## A set band gap sought among crystals that contain selenium

Aim of this series: pick out, from 13 crystals that contain selenium, a crystal with a band gap of 2.6 eV within 0.1 eV, calculating one candidate at a time with PBEsol+D3 in GPAW 26.7.0. Geometry: relaxed with r2SCAN prior to the calculations recorded here.

Listed below is the mean atomic mass of each candidate, known in advance.

\begin{tabular}{lrr}
\hline
candidate & structure & mean atomic mass (u) \\
\hline
Cd3TeSe2 & Cmc2\_1 & 104 \\
AlAgSeS & I2\_12\_12\_1 & 61 \\
Cd6TeSe4S & Cm & 96 \\
Al2GaCd3As3Se3 & Cm & 77 \\
CdCu2SiSe4 & Ama2 & 73 \\
MgSe & wurtzite & 52 \\
MgCd2TeSe2 & Cmc2\_1 & 89 \\
ZnSe & zinc blende & 72 \\
Zn3HgTe2Se2 & P3m1 & 101 \\
BeCd4Te3Se2 & Cm & 100 \\
ZnCdHgSe3 & P3m1 & 103 \\
K6ZnSe4 & P6\_3mc & 56 \\
In4TeSeO4 & Cmmm & 73 \\
\hline
\end{tabular}

Guide for the choice: in earlier results for crystals that contain selenium, those with a higher mean atomic mass mostly had a smaller band gap. The first crystal calculated was AlAgSeS, with a result of 1.4 eV. Result too low. Moved to a lower mean atomic mass with MgSe (52 u): 2.5 eV. The value fell within the tolerance, so the search ended with this crystal.